We are looking for a crystal among 11 single layers whose ionisation energy is 8.089 eV to within 0.100 eV. The ionisation energy is calculated for one candidate after another, using SCAN in VASP. Before these calculations, the structures had been relaxed with another method, PBE.

For each candidate, the band gap is known from previous calculations. These values are collected here.

```
candidate  band gap (eV)
Bi4Se3S3           1.063
Bi2S3              1.280
CdGeCl6            2.904
CdSnCl6            3.409
ZrPtS4             1.138
WMoTe4             1.166
CdSiCl6            4.303
Pb4S3O             1.101
MgHgCl4            2.923
SbN                2.025
Sc4Se3S3           1.873
```

Our choice was guided by earlier results for single layers, which show that those with a larger band gap mostly also have a higher ionisation energy.

We start with ZrPtS4. Its ionisation energy is 6.373 eV. We need to bring the value up, so the next crystal should have a larger band gap. We pick CdGeCl6 (2.904 eV) and get 8.149 eV. With this result the crystal meets the requirement, and the search stops.